Biaxial strain in the (001) plane as a control parameter for the volume per atom of Sn2SeS (Amm2)

For Sn2SeS (Amm2), the biaxial strain in the (001) plane is sought at which the volume per atom comes to 24.282 Å³, with a tolerance of 0.060 Å³. The runs are rev-vdW-DF2 calculations performed in VASP. Runs can be performed at -3, -2, -1 and 0 % and at no other settings.

A first calculation at 0 % gives 25.484 Å³.

The current value is too high. It is known that stretching a crystal usually gives it more volume. The search therefore moves to −1 %, which yields 25.058 Å³.

A straight line through the last two runs reaches the target at about −2.8 %. The nearest available setting, −3 %, gives 24.314 Å³.

The result is within the tolerance, so the search is complete after three runs.